We want to find the pressure at which the maximum zone-centre phonon frequency without LO shift of CdHgTeS (R3m) reaches 265.5 cm⁻¹, within 0.5 cm⁻¹. To answer this, we run calculations with r2SCAN in the unnamed code. Our runs are limited to the settings 0, 0.5, 1 and 1.5 GPa.

We start at 0 GPa and obtain 254.8 cm⁻¹. I start at one end of the range, and the result falls short. This leaves settings on one side only. With 1 GPa, the value becomes 261.9 cm⁻¹. A straight line through the last two runs reaches the target at about 1.51 GPa. The nearest available setting is 1.5 GPa, which gives 265.2 cm⁻¹. Since the value is within the tolerance, the search ends.